## Finding a wanted ionisation energy among films that contain lithium

Which of 10 films that contain lithium has an ionisation energy of 7.48 eV, within 0.10 eV? You calculate the ionisation energy for one candidate at a time with r2SCAN in VASP 6.6.1.

The following table shows, for each candidate, the band gap that earlier calculations report.

| candidate | crystal structure | film | band gap (eV) |
|---|---|---|---|
| Li9Bi2Sb(001) | Immm | 21.0 Å | 1.03 |
| LiBC(11-20) | P6_3/mmc | 5.5 Å | 1.10 |
| Li2Se(111) | antifluorite | 10.3 Å | 3.81 |
| LiF(110) | rock salt | 7.2 Å | 6.97 |
| CaLi2SiO4(100) | I-42m | 7.6 Å | 4.20 |
| LiGaPb2O6(10-10) | P-31m | 4.7 Å | 0.49 |
| LiInO2(110) | I4_1/amd | 7.7 Å | 1.83 |
| Li4HN(001) | I4_1/a | 12.3 Å | 1.21 |
| Li2SiO3(110) | Cmc2_1 | 4.6 Å | 4.70 |
| LiGe2N3(110) | Cmc2_1 | 14.3 Å | 2.96 |

Earlier results for films that contain lithium show that a larger band gap mostly goes with a higher ionisation energy. We use this to choose the next candidate. First you compute LiBC(11-20) and get 4.25 eV. The value is too low. Next is Li2SiO3(110), whose band gap of 4.70 eV is larger, and the result is 6.79 eV. To raise the value, you take LiF(110), with a larger band gap (6.97 eV), and obtain 7.55 eV. That matches the target of 7.48 eV, and the search ends after three runs.